This search asks at which strain along [110] under uniaxial stress Ba2ZrSnO6 (P4/mmm) reaches a uniaxial stress of -5.8 GPa, within 0.5 GPa. GPAW with PBEsol supplies the values. The available runs use -2, -1, +1 and +2 %, and nothing lies in between.

At +1 %, the first calculation yields 2.5 GPa.

So far the value is too high. We know that more stretching needs more tensile stress. This points to -2 % as the next setting, and it yields -5.8 GPa. This meets the target of -5.8 GPa within the tolerance, after two runs in total.